The target is a density of 6.36 g/cm³ for SrNiCuAs2 (I-4m2), with a tolerance of 0.01 g/cm³. We vary the biaxial strain in the (110) plane and compute each setting with PET-OMat-S in UPET. We restrict the calculations to the settings 0, +0.75, +1.5 and +2.25 %, since the setup admits no others.

We start at 0 % and obtain 6.52 g/cm³. The current value is too high. Since stretching a crystal usually lowers its density, the search moves to +1.5 %, which gives 6.41 g/cm³. The last two runs define a line that meets the target at roughly +2.18 %. We take the nearest setting, +2.25 %, and get 6.36 g/cm³. This lies within the tolerance, and the search ends after three runs.

The table below lists all runs described above, in the order in which we make them.

| strain (%) | density (g/cm³) |
|---|---|
| 0 | 6.52 |
| 1.5 | 6.41 |
| 2.25 | 6.36 |